Calculations with PBEsol in VASP were used to find the biaxial strain in the (001) plane that brings the band gap of Zr3HfO8 (Pmm2) to 4.24 eV within 0.01 eV. The computed settings are restricted to -3, -2, -1 and 0 %.

Starting at 0 %, the calculation gives 4.09 eV. An end setting was used first and its value is too low. Only one side is left to search, and -2 % comes next, with 4.19 eV. A straight line through the last two runs reaches the target at about -3.0 %. The nearest available setting is -3 %, which gives 4.24 eV. With this result inside the tolerance, the search is complete. It required three runs.